My question here is which of 13 crystals of four elements reaches a volume per atom of 20.0 Å³, with a tolerance of 0.7 Å³. I answered it by calculating candidates one after another with PET-OMat-S in UPET.

The following table shows the mean atomic mass for each candidate, known in advance.

```
candidate,structure,mean atomic mass (u)
CrFeBAs,Pmn2_1,48.4
InCoAgSb,Pmn2_1,100.8
Mg3HgSeS3,P3m1,56.1
TiVCoSi2,I-4m2,42.8
Ba2TiRuO6,P4/mmm,52.0
Al3Ga3Sb4As2,Pm,77.2
TaNi3Si3Ge,Pm,64.2
TaAl5Si2C4,P-3m1,35.0
Nb8GaNi2Si,P422,79.9
CaZnCd2O4,P3m1,49.3
Hf3GeSnC3,P3m1,95.4
TaNbMo2O8,P-1,49.5
Pb4Te2SeS,Pmmm,149.4
```

In earlier results for crystals of four elements, the mean atomic mass and the volume per atom have mostly risen together, a higher mean atomic mass going with a larger volume per atom. I follow this trend in picking the next candidate.

The search starts with TaNbMo2O8. Its volume per atom is 11.4 Å³.

The result is below the target. Moving to a higher mean atomic mass, I took Hf3GeSnC3, at 95.4 u, which gives 18.2 Å³.

A linear estimate from the last two results places the target near a mean atomic mass of 107.6 u. The closest remaining candidate is InCoAgSb (100.8 u), which gives 20.3 Å³.

The search is over: this is the crystal that meets the target of 20.0 Å³.